For CuPt3 (Pmmm), we look for the pressure at which the volume per atom comes to 13.846 Å³, allowing a deviation of 0.030 Å³. Each run uses MEAM in LAMMPS. Calculations are available only at the following settings: 0, 2.5, 5, 7.5 and 10 GPa.

We begin at 0 GPa and obtain 14.407 Å³. Recall that pressure lowers the volume per atom. The value so far being too high, the next run takes 5 GPa, and the result is 14.119 Å³. The linear estimate from the last two runs is about 9.7 GPa. Taking the nearest setting, 10 GPa, we find 13.865 Å³. This is within the tolerance, so the search ends.